The share of Ba replaced by Sr at which BaO (rock salt) attains a band gap of 2.321 eV, within 0.050 eV, is sought through calculations with PBE in CP2K. The runs are restricted to 0, 25, 50, 75 and 100 %.

A first calculation at 75 % yields 2.640 eV.

To learn which way lowers the value, which is too high, a second run at 50 % follows, with 2.346 eV.

As this lies within the tolerance, no further runs are needed. The search took two runs.